Task: tune the pressure until LuNbO4 (P-4m2) has a lattice parameter a of 3.510 Å, within 0.004 Å. All runs are PET-MAD-S 1.6+D3(BJ) in UPET 0.3.1. The available settings are limited to 0, 5, 15 and 20 GPa, and the answer must be sought among these.

We started at 0 GPa and got 3.532 Å.

The value so far is too high. Since pressure usually shortens the lattice parameters, the next run uses 5 GPa, which gives 3.510 Å.

This falls within the tolerance of the target, and the search ends after two runs.